The question here is the share of Ba replaced by Sr at which the density of Ba3Nb2O8 (R-3m) comes to 4.6 g/cm³, within 0.1 g/cm³. It is answered by calculations with SevenNet-l3i5+D3(BJ) in SevenNet 0.13.0. Calculations can be done at 0, 33.3, 66.7 and 100 % and at no other setting.

Starting at 66.7 %, the result is 4.8 g/cm³.

The result exceeds the target, and a single run gives no direction. A second run at 0 % yields 5.2 g/cm³.

The last step went the wrong way, so the next run is at 100 %, on the other side. It gives 4.6 g/cm³.

With this value the target of 4.6 g/cm³ is met, and no further run is needed.